Which of 12 indium-doped crystals has a substitution energy of 2.567 eV, within 0.200 eV? The substitution energy is calculated for one candidate at a time with PBE in VASP 6.6.1.

The table lists the change in volume per atom of every candidate, taken from earlier calculations.

| candidate | crystal structure | defect | change in volume (%) |
|---|---|---|---|
| Nb3W | Fm-3m | In-doped, cell of 32 atoms | 0.88 |
| Hf2Al3Cu | R-3m | In-doped, cell of 24 atoms | 1.63 |
| SiGe3Sn2 | P3m1 | In-doped, cell of 24 atoms | −0.22 |
| WSi2 | I4/mmm | In-doped, cell of 27 atoms | 2.56 |
| MgZn3O4 | I-42m | In-doped, cell of 32 atoms | 2.64 |
| ZrTiO4 | I-4m2 | In-doped, cell of 30 atoms | 3.02 |
| Zr3Cu4Si2 | P-62m | In-doped, cell of 27 atoms | 2.47 |
| MgAg | CsCl type | In-doped, cell of 32 atoms | 0.59 |
| ZnAl4Pd | I222 | In-doped, −1.2% biaxial strain in the (100) plane, cell of 24 atoms | 1.67 |
| CaCdF4 | R-3m | In-doped, cell of 24 atoms | 0.95 |
| GeSnO4 | Cmmm | In-doped, cell of 24 atoms | 4.89 |
| HgTe | P3_121 | In-doped, cell of 24 atoms | −2.28 |

Earlier results for indium-doped crystals show that those with a larger change in volume per atom mostly have a higher substitution energy. This guides the choice among the candidates.

The first candidate is In-doped HgTe, with a substitution energy of 0.095 eV.

Since the value falls short of the target, In-doped SiGe3Sn2 follows, with a larger change in volume per atom of −0.22 %. It yields 0.256 eV.

The last value is too low. A larger change in volume per atom points to In-doped ZnAl4Pd, at 1.67 %, which gives 1.425 eV.

Based on a straight line through the last two values, the target lies at a change in volume per atom of approximately 3.52 %. The closest candidate not yet calculated is In-doped ZrTiO4, at 3.02 %, and its result is 6.510 eV.

Since the value exceeds the target, In-doped Zr3Cu4Si2 follows, with a smaller change in volume per atom of 2.47 %. It yields 2.004 eV.

A straight line through the last two results puts the target at a change in volume per atom of about 2.54 %. Of the remaining candidates, In-doped WSi2 comes nearest, with 2.56 %, and it gives 2.458 eV.

With a value this close to the target of 2.567 eV, this crystal is the answer, found after six runs.